**Which strain along [010] under uniaxial stress brings the transverse strain of Al7GaP8 (Pm) to a set value**

Using PET-MAD-S 1.6 in UPET 0.3.1, we calculate the transverse strain of Al7GaP8 (Pm) at several values of the strain along [010] under uniaxial stress until it reaches -0.450 %, within 0.050 %. Calculations are available only at -2, -1, +1 and +2 %, so the answer has to be chosen from among these settings.

The search opens with a run at -1 %, which gives 0.223 %. We know that a crystal that is stretched in one direction usually shrinks across it. With the value so far too high, this tells us to continue with +1 %, and that run yields -0.237 %.

A linear estimate based on the last two runs gives about +1.9 %. The nearest possible setting, +2 %, yields -0.469 %. That is close enough to the target, and the search is complete after three runs.